## Finding the isotropic strain that gives Cs2AgBiBr6 (Fm-3m) a set energy above the undeformed crystal

We calculate the energy above the undeformed crystal of Cs2AgBiBr6 (Fm-3m) with PBE in the unnamed code at several values of the isotropic strain until it equals 17 meV/atom within 1 meV/atom. Runs can be made at +0.75, +1.5, +2.25 and +3 % only.

Start at +2.25 %, which gives 10 meV/atom. The current value is too low. As the energy rises as the crystal is deformed further, +3 % is the setting to try next. It gives 17 meV/atom. This lies within the tolerance. Done after two runs.